### Strain along [0001] under uniaxial stress as a control parameter for the band gap of AlBP2 (R3m)

We want to find the strain along [0001] under uniaxial stress at which AlBP2 (R3m) has a band gap of 1.14 eV, to within 0.01 eV. The calculations are done with HSE06@PBE in GPAW 26.7.0. The crystal structures had been relaxed with PBEsol before these calculations. In this protocol, the allowed settings are fixed to -0.8, 0, +0.8 and +1.6 %. Intermediate settings cannot be run.

At 0 %, the first calculation gives 1.18 eV. Too high. To learn the direction, we make a second run at -0.8 %, which yields 1.24 eV. Drawing a straight line through the last two results, we expect the target near +0.53 %. The closest setting we can use is +0.8 %. It gives 1.14 eV. Since this value is within the tolerance, we stop here, after three runs.